**Finding the share of Co replaced by Ru at which Co2NiRh (Pmm2) reaches a target density of states near the Fermi level**

For Co2NiRh (Pmm2), the share of Co replaced by Ru is sought at which the density of states near the Fermi level comes to 1.12 states/eV per atom, with a tolerance of 0.01 states/eV per atom. Each run is a PBE calculation in the unnamed code. Calculations are available only at 0, 6.25, 12.5 and 25 %.

Beginning at 12.5 %, the calculation returns 1.22 states/eV per atom.

Since the result is too high and its dependence on the setting is not yet known, a second run follows at 0 %. It yields 1.13 states/eV per atom.

With this result inside the tolerance, the search is complete.